## Density of Sr2RhO4 (I4/mmm) as a function of pressure

The search described here concerns the pressure at which the density of Sr2RhO4 (I4/mmm) attains 6.478 g/cm³, allowing a deviation of 0.040 g/cm³. It relies on calculations with MACE-MPA-0, run in MACE. Calculations can be performed only at the following settings: 0, 5, 10 and 20 GPa.

At 10 GPa, the first run produces a value of 6.137 g/cm³. It is known that pressure raises the density. As the value at this stage is too low, the search proceeds to 20 GPa, which gives 6.452 g/cm³. The target is thereby reached within the tolerance, and the search closes after two runs.